Crystals that contain gallium: selecting by band gap

Question: which of 12 crystals that contain gallium has a band gap of 0.4 eV, within 0.1 eV? The band gap is calculated with LDA in FLEUR, one candidate at a time. Before these calculations, the structures were relaxed with PBE. The mean atomic mass of each candidate is already known:

| candidate | mean atomic mass (u) |
|---|---|
| Al2GaAs3 (P-3m1) | 58.08 |
| GaP (wurtzite) | 50.35 |
| GaInSb2 (P-4m2) | 107.02 |
| GaCuAg (R3m) | 80.38 |
| Al2Ga3InP3N3 (P31m) | 42.74 |
| Al2Ga3In3N8 (Pm) | 44.98 |
| AlGa2Sb3 (P3m1) | 88.62 |
| La2AlGaO6 (R-3) | 47.05 |
| AlGa2InO6 (R3) | 37.72 |
| ScGaIn2O6 (P-6m2) | 44.03 |
| ScAl2GaN4 (P2/m) | 28.08 |
| AlGa2As3 (P3m1) | 65.20 |

Earlier data on crystals that contain gallium help here. Those with a higher mean atomic mass tend to have a smaller band gap. So the mean atomic mass points to the next candidate.

AlGa2InO6 is calculated first. It gives 2.3 eV.

The result is above the target. So the next pick is AlGa2As3, with a higher mean atomic mass of 65.20 u. It gives 0.3 eV.

This is the crystal that was sought.